Goal: find, among 11 crystals that contain titanium, a crystal whose shear modulus is 143 GPa give or take 1 GPa. Method: MACE-MPA-0+D3(BJ), code: MACE 0.3.16, one crystal per run.

Before starting, it helps to have the volume per atom of each candidate at hand. These values come from earlier calculations:

```
candidate,structure,volume per atom (Å³)
LaTi2AgO6,P4/mmm,11.832
BaSrZrTiO6,F-43m,13.594
Ca2TiPtO6,C2/m,11.286
TiCd2SiO6,Fm-3m,10.275
KScTi2O6,P4/mmm,11.350
TiSiO4,I4_1md,9.150
SrMgTi2O6,Fm-3m,11.608
ZrTiNi2Ge2,P-4m2,15.557
Zr3TiNi4Ge4,P-43m,16.064
Ba2TiPbO6,Amm2,14.838
Zr2TiSiO8,I-4m2,11.886
```

Earlier results for crystals that contain titanium show that those with a larger volume per atom mostly have a lower shear modulus. We use this to guide the choice among the candidates.

Our first calculation is for LaTi2AgO6: 85 GPa. That is too low, so next we take a crystal with a smaller volume per atom: TiSiO4, whose volume per atom is 9.150 Å³. It gives 143 GPa. The result lies within the tolerance, so this crystal is the one we wanted.